### Which pressure sets the mean nearest-neighbour distance of HfZn2SnN4 (Pc) to a given value

The aim is the pressure at which HfZn2SnN4 (Pc) has a mean nearest-neighbour distance of 2.0008 Å (tolerance 0.0030 Å). Runs were done with PET-OMat-S in UPET 0.3.1. There are no runs outside 0, 4, 8 and 16 GPa, so intermediate settings cannot be checked.

First run, at 0 GPa: 2.0677 Å.

The last value is too high, and pressure usually brings the atoms closer together. The next setting is therefore 8 GPa, with a result of 2.0319 Å.

A straight line through the last two runs hits the target at about 14.9 GPa. The nearest available setting is 16 GPa, which gives 1.9997 Å.

That is within the tolerance of the target, so the search stops here after three runs.